## Tuning the volume per atom of TiTaN2 (P4/mmm) through the biaxial strain in the (001) plane

In this example we search for a value of the biaxial strain in the (001) plane. At that value, the volume per atom of TiTaN2 (P4/mmm) should be 10.10 Å³, give or take 0.03 Å³. We use PBEsol in Quantum ESPRESSO for every run. Only the following settings can be chosen for a run: 0, +1, +2 and +3 %.

We begin at 0 %. The first run gives 9.93 Å³. The current value is too low. Here the physics helps, since stretching a crystal usually gives it more volume. The next setting is therefore +2 %. It gives 10.26 Å³. The last two runs define a straight line. That line hits the target near +1.0 %. We run at +1 %, the nearest setting, and obtain 10.09 Å³. That is what we wanted. The target of 10.10 Å³ is reached within the tolerance, and the search ends after three runs.